Target: a minimum direct gap of 2.909 eV for KYS2 (R-3m), within 0.001 eV. Variable: biaxial strain in the (0001) plane. Method: PBEsol in CP2K. Runs are available only at -1.5, -0.75, 0, +0.75 and +1.5 %.

The first run, at 0 %, gives 2.849 eV. Below target, direction not yet known. A second run at +1.5 % yields 2.912 eV. Target between 0 % and +1.5 %. Intermediate run at +0.75 %: 2.909 eV. This is within tolerance. The search ends.